At which biaxial strain in the (100) plane does the band gap of SiO2 (rutile) reach 5.748 eV, within 0.040 eV? Calculations with LDA (VWN) in FLEUR answer this. The crystal structures were relaxed beforehand with PBEsol. The available settings are -1.6, -0.8, 0, +0.8 and +1.6 %, and no others can be run.

At 0 %, the first value is 5.351 eV. This is below the target, and one run cannot tell which way to move. A second run at −0.8 % gives 5.536 eV. A linear estimate from the last two runs points to about −1.72 %. The closest setting on offer is −1.6 %. It gives 5.736 eV. That meets the target within the tolerance, so the search finishes with three runs.